Solution: choosing the pressure that gives YGe2SbTe5 (P3m1) its wanted effective hole mass

Using LDA in GPAW, runs at several settings of pressure are made until the effective hole mass of YGe2SbTe5 (P3m1) lies within 0.004 mₑ of 0.122 mₑ. The crystal structures were relaxed beforehand with another method, rev-vdW-DF2. At settings other than 0, 1, 2 and 4 GPa, no runs are possible.

A first calculation at 0 GPa yields 0.155 mₑ. At the outermost setting the value was already too high. The remaining settings therefore all lie on one side, and 2 GPa comes next, giving 0.102 mₑ. Drawing a straight line through the last two results puts the target at about 1.2 GPa, so 1 GPa is run next and gives 0.124 mₑ. The search therefore ends here, after three runs, with a result close enough to 0.122 mₑ.